We look for the pressure that brings the density of SrMg (CsCl type) to 3.0 g/cm³ (tolerance 0.1 g/cm³), calculating with PBE in VASP. Only a fixed set of settings can be run here: 0, 1, 2 and 4 GPa.

The search begins at 0 GPa, with a result of 2.5 g/cm³.
We are too low at the moment. Since pressure raises the density, 1 GPa is the sensible next step. It comes out at 2.7 g/cm³.
A linear estimate from the last two points puts the target near 2.5 GPa. We run the closest available setting, 2 GPa, and get 2.8 g/cm³.
Going by a straight line through the last two results, the target should be near 4.0 GPa. At 4 GPa, the nearest setting, we get 3.0 g/cm³.
This meets the target, and we stop.